**Determination of the shear strain between [0001] and [1-100] at which WMoN2 (P-3m1) reaches a specified mean nearest-neighbour distance**

The following runs, performed with MACE-MPA-0 in MACE, seek the shear strain between [0001] and [1-100] that brings the mean nearest-neighbour distance of WMoN2 (P-3m1) to 2.1647 Å, with a tolerance of 0.0020 Å. Calculations are available only at the following settings: 0, +1.5, +3 and +4.5 %.

At 0 %, the initial calculation yields 2.1747 Å.

At the extreme setting used first, the value was too high. This leaves only the settings on one side to be tried. The run at +1.5 % gives 2.1646 Å. The deviation from the target is within the tolerance, and the search stops here.